Screening crystals of space group P3m1 that contain sulfur by transverse speed of sound

The question is which of 14 crystals of space group P3m1 that contain sulfur comes within 0.04 km/s of a transverse speed of sound of 1.98 km/s. Calculations with PET-OMat-S+D3(BJ) in UPET check one candidate at a time.

For every candidate, the mean atomic mass is known in advance:

| candidate | mean atomic mass (u) |
|---|---|
| CdZnS2 | 60.48 |
| Mg2TeS | 52.07 |
| ZnHgS2 | 82.52 |
| ZnHg2SeS2 | 101.61 |
| Zn3CdTe2SeS | 84.35 |
| Zn2TeS | 72.60 |
| MgZn2Cd3S6 | 57.05 |
| MgZn2SeS2 | 49.69 |
| CdHgS2 | 94.28 |
| Zn3TeS2 | 64.64 |
| Cd3TeSeS | 95.98 |
| Hg3TeSeS | 140.07 |
| Zn2BeSeS2 | 47.14 |
| Mg6Te2Se3S | 55.83 |

In crystals of space group P3m1 that contain sulfur, a higher mean atomic mass usually comes with a lower transverse speed of sound, according to earlier results. The search relies on this. The search begins with Mg6Te2Se3S, whose transverse speed of sound is 1.89 km/s. That is too low, so the next candidate has a lower mean atomic mass: MgZn2SeS2, at 49.69 u. It gives 2.49 km/s. The value is too high. Next comes Mg2TeS, with a higher mean atomic mass of 52.07 u, and it gives 1.99 km/s. That is within the tolerance, so this crystal is the one sought. The search stops here.